At which pressure does the volume per atom of H5C9SClO (P-1) reach 9.2 Å³, within 0.1 Å³? We answer this with r2SCAN+D3(BJ) calculations in the unnamed code. We can only run the calculations at 0, 1.5, 3 and 4.5 GPa.

The first run, at 0 GPa, gives 11.0 Å³. Our value is too high, and pressure lowers the volume per atom. The search therefore moves to 3 GPa, where we get 9.6 Å³. From the last two runs, a linear estimate points to 3.9 GPa. Rounding to the nearest available setting, we run at 4.5 GPa and obtain 9.2 Å³. The result matches the target within the tolerance, so we stop here.